Finding the biaxial strain in the (0001) plane that gives Al4TeSeS2 (P3m1) a chosen band gap

We want to find the biaxial strain in the (0001) plane at which Al4TeSeS2 (P3m1) has a band gap of 1.015 eV, give or take 0.020 eV. To get there we run r2SCAN+D3(BJ) calculations in VASP 6.6.1. Keep in mind that runs are possible only at 0, +0.5, +1 and +1.5 %, and at no other setting.

We begin at 0 %, which gives 0.872 eV.

Starting at the edge of the available settings gave a value below what we want. Nothing lies past that edge, so the search can only continue inward, with +0.5 %. That run gives 0.961 eV.

A straight line through the two most recent points crosses the target at about +0.80 %. Running at the nearest setting, +1 %, gives 1.050 eV.

No setting hits the target here. The neighbours +0.5 % and +1 % bracket 1.015 eV, yet both miss by more than the tolerance. The nearest result comes from +1 %, at 1.050 eV, and a straight line between the two puts the crossing near +0.80 %.

Here are all the runs described above, in the order they were made.

| strain (%) | band gap (eV) |
|---|---|
| 0 | 0.872 |
| 0.5 | 0.961 |
| 1 | 1.050 |